The task is to find the biaxial strain in the (001) plane at which the phonon-limited resistivity at 300 K of Mo (bcc) reaches 5.04 μΩ cm, within 0.03 μΩ cm. PBEsol calculations in the unnamed code provide the answer. The available runs cover -1.6, -0.8, +0.8 and +1.6 % and no settings in between.

We start at +1.6 % and obtain 5.90 μΩ cm.

The search opens at the extreme end of the range, and the result there is too high. That leaves settings on one side only. We run +0.8 % next and obtain 5.56 μΩ cm.

The straight line through the two latest runs hits the target at about −0.42 %. We take −0.8 %, the nearest setting, and obtain 5.13 μΩ cm.

We need to go further in the same direction and run −1.6 %, which returns 5.05 μΩ cm.

This is close enough to 5.04 μΩ cm to meet the tolerance, so no further runs follow.